# Screening crystals that contain titanium for a target density

Which of 13 crystals that contain titanium has a density of 10.494 g/cm³, within 0.300 g/cm³? I calculate the density with r2SCAN in the unnamed plane-wave code, one candidate at a time. The mean atomic mass of all candidates is known beforehand. It is given in the following table.

```
candidate,mean atomic mass (u)
Ti4W3MoSi8 (Pm),66.48
TiAu7Pt (Imm2),180.19
CaTiO3 (Amm2),27.19
HfTiSi (P-62m),84.81
TiAl (CsCl type),37.42
TiTa (P3m1),114.41
TiAl2Ag (P4/mmm),52.43
TiSnO3 (P2_1/m),42.91
TiInO3 (cubic perovskite),42.14
TiNi6Ir2Si3 (Pm),72.39
Ti4CN2 (I-4m2),33.07
TiSe2 (P4_2/nmc),68.60
Ti5NbC3 (P31m),40.92
```

For crystals that contain titanium, earlier results link a higher mean atomic mass to a higher density in most cases. I pick candidates with this in mind. The search begins with Ti4CN2. Its density is 4.992 g/cm³. That is too low, so I take a crystal with a higher mean atomic mass next: HfTiSi, whose mean atomic mass is 84.81 u. It gives 8.232 g/cm³. A straight line through the last two results puts the target at a mean atomic mass of about 120.93 u. Of the candidates left, TiTa comes nearest, with 114.41 u, and it gives 10.628 g/cm³. The result lies within the tolerance, so this crystal is the one sought.